Search over thickness of a film with (0001) faces for a target electron affinity in AlGaO3 (R-3)

The question is at which thickness of a film with (0001) faces the electron affinity of AlGaO3 (R-3) reaches 3.381 eV, within 0.009 eV. Calculations with LDA in CP2K 2026.2 answer it. The input structures had been relaxed with PBEsol. Runs are available only at 4.4, 8.8, 13.3 and 17.7 Å.

The first run, at 13.3 Å, gives 3.323 eV. The value falls short of the target. With only one run the direction is unclear. At 8.8 Å, the second run gives 3.376 eV. No further runs are needed. The tolerance is met.